### Search among films that contain scandium for a set surface energy

This entry records a search among 12 films that contain scandium for one with a surface energy of 2.101 J/m², within 0.070 J/m². Candidates are calculated one after another with PET-OMat-S, using UPET.

For reference, the table below lists the mean nearest-neighbour distance of every candidate from previous calculations.

| candidate | crystal structure | film | mean nearest-neighbour distance (Å) |
|---|---|---|---|
| Sc4GaPt3(11-20) | R-3m | 6.9 Å | 2.752 |
| Sc2TaNbN4(11-20) | P-6m2 | 4.6 Å | 2.038 |
| ScCu2PS2(100) | I4/mmm | 3.7 Å | 2.287 |
| Sc3GaIn2N6(010) | C2/m | 9.6 Å | 2.124 |
| ScTaB2(100) | Pmn2_1 | 7.8 Å | 2.072 |
| Sc5NiAg4(110) | P4/mmm | 9.3 Å | 2.778 |
| YSc2In2N5(110) | I4mm | 4.7 Å | 2.218 |
| ScTaFe2(110) | Heusler | 8.6 Å | 2.544 |
| Sc4InN5(110) | I4/mmm | 9.0 Å | 2.205 |
| ScNbC2(11-20) | R-3m | 9.6 Å | 2.139 |
| ScInN2(010) | C2/m | 4.8 Å | 2.203 |
| Sc2AlAs3(001) | Immm | 17.2 Å | 2.651 |

Among films that contain scandium, a larger mean nearest-neighbour distance has mostly gone with a lower surface energy in earlier results. The search uses this to pick the next candidate.

The first candidate is ScNbC2(11-20), with a surface energy of 2.667 J/m². Too high, so ScCu2PS2(100) is chosen next for its larger mean nearest-neighbour distance of 2.287 Å. Its result is 0.581 J/m². Drawing a straight line through the two latest results gives a mean nearest-neighbour distance of about 2.179 Å. ScInN2(010), with 2.203 Å, is the nearest of those remaining and gives 2.086 J/m². The search is complete after three runs, as this is the crystal sought.